# Density of BaMg2Pb2 (P4/nmm) as a function of share of Pb replaced by Sb

The question is which share of Pb replaced by Sb brings the density of BaMg2Pb2 (P4/nmm) to 6.74 g/cm³, with a tolerance of 0.09 g/cm³. It is answered with PBEsol calculations in VASP. No runs can be made at settings other than 0, 25, 50, 75 and 100 %.

Starting at 75 %, the result is 5.32 g/cm³. The result lies below the target. With only one run the trend is unknown, so 25 % is tried next and gives 6.26 g/cm³. Moving further in the same direction to 0 % gives 6.69 g/cm³. The value falls inside the tolerance, which ends the search.